This section determines the biaxial strain in the (001) plane for which PtS (P4_2/mmc) attains a mean nearest-neighbour distance of 2.334 Å, to within 0.001 Å, using PBE calculations in CP2K. Only the settings -0.75, 0, +0.75 and +1.5 % are available for the runs.

The initial run is made at 0 % and gives 2.338 Å. Stretching a crystal usually moves its atoms apart, as is known from physics. With the current value too high, this fixes the side on which the next setting lies, and -0.75 % was therefore run. Its result was 2.334 Å. With this result the target of 2.334 Å is met within the tolerance, and the search ends.